We look for a crystal with a lattice parameter a of 6.4739 Å, allowing 0.0900 Å. There are 12 candidates, all crystals of space group P-31m. The calculations use MACE-MPA-0+D3(BJ) in MACE, one candidate at a time.

Known values of the mean atomic mass for all candidates:

| candidate | mean atomic mass (u) |
|---|---|
| BiBr3 | 112 |
| ScInCu2O4 | 44 |
| CaAs2O6 | 32 |
| YSiTe3 | 100 |
| CaSb2O6 | 42 |
| SrBi2O6 | 67 |
| GaSiO3 | 29 |
| ZrHf2Se6 | 102 |
| GeBiTe3 | 133 |
| GeSn2Se6 | 87 |
| SiBiTe3 | 124 |
| BaCaSb4O12 | 48 |

The rule for crystals of space group P-31m is simple. A higher mean atomic mass mostly comes with a larger lattice parameter a. So mean atomic mass guides the search.

The calculation for YSiTe3 comes first. It gives a lattice parameter a of 7.1400 Å. This is too high, so we need a lower mean atomic mass. SrBi2O6 has 67 u. Its result is 5.6011 Å. Draw a straight line through the last two results. It meets the target at a mean atomic mass of about 86 u. So we try GeSn2Se6, whose mean atomic mass is 87 u. It gives 6.4900 Å. The result meets 6.4739 Å. This is the crystal we sought, found after three runs.